Setting the density of Al2Ga2Sb3As (R3m) through control of share of Al replaced by In

The aim is to find the share of Al replaced by In that brings the density of Al2Ga2Sb3As (R3m) to 5.531 g/cm³ within 0.040 g/cm³, using r2SCAN calculations performed in the unnamed plane-wave code. The available runs are restricted to the settings 0, 16.7, 66.7, 83.3 and 100 %.

The initial run is made at 0 % and gives 4.786 g/cm³. Because the initial run was made at the extreme setting and its value was too low, the search could continue in one direction only. At 66.7 % the value is 5.319 g/cm³. A straight line through the last two runs reaches the target at about 93 %. The nearest available setting is 100 %, which gives 5.536 g/cm³. This meets the target within the tolerance, and the search is concluded.